Among 10 crystals that contain oxygen, a crystal with a longitudinal speed of sound of 8.31 km/s, within 0.10 km/s, is sought. The candidates are calculated individually with SevenNet-0 in SevenNet.

The table below gives the known mean atomic mass for every candidate.

```
candidate            mean atomic mass (u)
TaNbV2O10 (P4)                         38
MgZn2CdO4 (Cm)                         41
Al2O3 (R-3)                            20
CuSi2SnO6 (C2/c)                       33
Ca3Ru2O7 (I4/mmm)                      36
BaHfSnPbO6 (P4/mmm)                    74
LuScTa2O8 (Cm)                         59
MoSiO4 (Cmmm)                          31
ZnSiO3 (R3c)                           28
SnPbB2O6 (R-3)                         44
```

The selection is guided by a trend seen in earlier results for crystals that contain oxygen: those with a higher mean atomic mass tend to have a lower longitudinal speed of sound.

1. The first result, for MoSiO4, is 8.03 km/s.
2. The value lies below the target. Moving to a lower mean atomic mass, the next choice is ZnSiO3 (mean atomic mass: 28 u), with the result 8.31 km/s.

This is the crystal that was sought, and the search ends here.